So here's the problem: of 14 crystals of space group P-3m1, which one has a bulk modulus of 84.38 GPa, to within 2.00 GPa? We'll compute the bulk modulus one candidate at a time, with r2SCAN+rVV10 in VASP.

Earlier calculations give us the mean nearest-neighbour distance for each candidate. They are collected here:

```
candidate,mean nearest-neighbour distance (Å)
HfSnS4,2.554
Hf2Se3S,2.613
CaH2O2,1.246
HfTiS4,2.482
Cd3Te2Se,2.945
CdH2O2,1.238
Pb3Te2Se,3.167
NiH2O2,1.187
SiH,1.490
HfSnSe4,2.689
HC,1.107
MnH2O2,1.213
MoSeS,2.448
MgH2O2,1.188
```

We can lean on what is known for crystals of space group P-3m1. There, those with a larger mean nearest-neighbour distance have mostly shown a lower bulk modulus, and this guides the choice. For the first run we take CaH2O2 and get 45.27 GPa. The result is below the target, so we pick a crystal with a smaller mean nearest-neighbour distance, namely HC at 1.107 Å, and get 85.69 GPa. So this crystal is the match, and the search ends after two runs.